Which of 13 crystals that contain tungsten has a density of states near the Fermi level of 0.84 states/eV per atom, within 0.03 states/eV per atom? This is found by calculations with LDA in GPAW, one candidate at a time. A separate method, rev-vdW-DF2, was used earlier to relax the structures. The candidates are listed below, with their known mean atomic mass.

```
candidate  structure  mean atomic mass (u)
PtWSe4          P2/m                 115.8
WAsI           P-6m2                 128.6
TaWS4          P-6m2                  82.2
WBiI           P-6m2                 173.2
WAs2          I4/mmm                 111.2
WSbS3           P3m1                  80.4
TaWTe3S         P3m1                 129.9
WSn2Se6         C2/m                  99.5
WSi2          I4/mmm                  80.0
ZrWSnS6         P3m1                  65.1
WSnTe2S2        P3m1                 103.6
TaWSe4         P-6m2                 113.4
RuWP2I2        P-6m2                 100.1
```

Among crystals that contain tungsten, a higher mean atomic mass has mostly been found together with a higher density of states near the Fermi level. The choice of candidates is guided by this. The search begins with TaWSe4. It gives 0.44 states/eV per atom. This is too low. So a crystal with a higher mean atomic mass is taken next: WBiI, with 173.2 u. It gives 0.98 states/eV per atom. Too high a value is found. Next comes WAsI, whose mean atomic mass is lower, at 128.6 u. The result is 0.86 states/eV per atom. The crystal sought has therefore been found.